# Determination of the pressure giving a set lattice parameter a for BiAsPI (P3m1)

We seek the pressure that brings the lattice parameter a of BiAsPI (P3m1) to 3.910 Å, within 0.003 Å, using PBE+D3 calculations in CP2K 2026.2. Given: calculations can be carried out at 0, 0.5, 1 and 2 GPa and at no intermediate or further setting.

At 1 GPa, the first run gives 3.881 Å. Result so far: too low. Known relation: pressure usually shortens the lattice parameters. Next setting accordingly: 0.5 GPa. Value: 3.894 Å. Estimate (straight line, last two runs): -0.12 GPa. Available setting closest to it: 0 GPa, with 3.908 Å. The target is 3.910 Å, and this result is within the tolerance. Total: three runs.